Finding a crystal with a given mean nearest-neighbour distance among crystals of space group C2/c

Exercise: which of 15 crystals of space group C2/c has a mean nearest-neighbour distance of 2.15 Å, within 0.02 Å? The mean nearest-neighbour distance is calculated with PBE in VASP, one candidate at a time.

The mean atomic mass is known in advance for each crystal. Here are the values.

```
candidate  mean atomic mass (u)
Li2ZrO3                      26
HfSnS4                       71
Cu2Te                        85
Cu2PbO2                      73
La2SO6                       45
Ta2NbC3                      82
Li5GeP3                      22
KBiO2                        70
Sc2GaN3                      34
Zr3HfO8                      48
HfTi2N3                      53
In2AuSn2                    133
Mg3Sc2N4                     24
Mg2ZnO3                      27
CO2                          15
```

For crystals of space group C2/c, earlier results link the two properties: a higher mean atomic mass mostly comes with a larger mean nearest-neighbour distance. This tells us which candidate to try. For In2AuSn2, the first candidate, we get 2.89 Å. The value is above the target. The next candidate should have a lower mean atomic mass. We take KBiO2, whose mean atomic mass is 70 u. The result is 2.27 Å. Fit a straight line to the last two results. The target then lies at a mean atomic mass of roughly 58 u. So we take HfTi2N3, whose mean atomic mass is 53 u. It gives 2.15 Å. This crystal meets the target of 2.15 Å. We stop after three runs.